### Searching among crystals that contain tin for a target band gap

The target is a band gap of 1.312 eV, within 0.070 eV, among 10 crystals that contain tin. Calculations with PBEsol in FLEUR MaX-R8.1 were done for one candidate at a time. The crystal structures had already been relaxed with LDA before these calculations were done.

For each candidate, the known mean atomic mass is shown in the table below.

| candidate | structure | mean atomic mass (u) |
|---|---|---|
| Mg2ZrSnO6 | P4/mmm | 35 |
| Sn2Pb2Te2SeS | P4/mmm | 127 |
| K2SnAs2S6 | P-3 | 49 |
| GeSnO3 | Amm2 | 48 |
| CaSnO3 | R3m | 41 |
| Cu5AgSn2 | Pm | 83 |
| InAuSn | Cm | 144 |
| SnSiO4 | I4_1md | 35 |
| SnPbSeS | P4/mmm | 109 |
| Ag3Sn | P-6m2 | 111 |

In earlier results for crystals that contain tin, the mean atomic mass and the band gap mostly move in opposite directions, with a higher mean atomic mass going with a smaller band gap, and this guided the choice.

The calculation for Ag3Sn, the first candidate, gives 0.000 eV. The result falls short of the target, so GeSnO3 was chosen for its lower mean atomic mass (48 u). It gives 1.463 eV. A linear estimate based on the last two results suggests a mean atomic mass of about 55 u. Of the remaining crystals, K2SnAs2S6 (49 u) lies nearest to this, and its result is 1.339 eV. This is within the tolerance, so this crystal is the one that was being looked for.